**Picking out one of the point defects in crystals that contain arsenic by its change in volume per atom**

Out of 15 point defects in crystals that contain arsenic, which one has a change in volume per atom of −0.32 % within 0.08 %? Candidates are calculated one at a time with MACE-MPA-0+D3(BJ) in MACE to answer this. The candidates and their distances to the site's neighbours, as obtained in earlier calculations, are as follows:

```
candidate     crystal structure                      defect  mean distance to neighbours (Å)
Al4Sb2AsP                    Pm  Si-doped, cell of 32 atoms                            2.418
Al7As5P2                    R3m  Sn-doped, cell of 56 atoms                            2.596
Al3Ga3Sb4As2                 Cm  Sn-doped, cell of 24 atoms                            2.626
Al2In3As5                   R3m  Mg-doped, cell of 40 atoms                            2.557
LiInAsCl                    R3m  Se-doped, cell of 28 atoms                            2.494
GaInAs2                     R3m  Cd-doped, cell of 28 atoms                            2.606
CdGeAs2                   I-42d  In-doped, cell of 32 atoms                            2.610
In5AsP2N2                 I-4m2                      10% Sn                            2.530
GaAlAs2                    P3m1  Cd-doped, cell of 36 atoms                            2.617
AlGa2AsP2                  P3m1  Se-doped, cell of 24 atoms                            2.518
Al2In2Sb3As                Pmm2  Mg-doped, cell of 32 atoms                            2.689
KMg3ZnAsO3                 Amm2  Si-doped, cell of 36 atoms                            2.717
Al2GaIn2As5                 R3m  Se-doped, cell of 30 atoms                            2.654
GaAs                   wurtzite  Cu-doped, cell of 36 atoms                            2.353
As2Te3                     C2/m  Al-doped, cell of 30 atoms                            2.726
```

Since earlier results for point defects in crystals that contain arsenic show that a larger distance to the site's neighbours mostly comes with a larger change in volume per atom, that relation is used to decide which candidate to try. The search begins with Si-doped KMg3ZnAsO3, for which the change in volume per atom is 3.46 %. Being too high, this calls for a candidate with a distance to the site's neighbours that is smaller. Cu-doped GaAs, at 2.353 Å, gives −0.33 %. This is the crystal we were looking for, so the search stops here.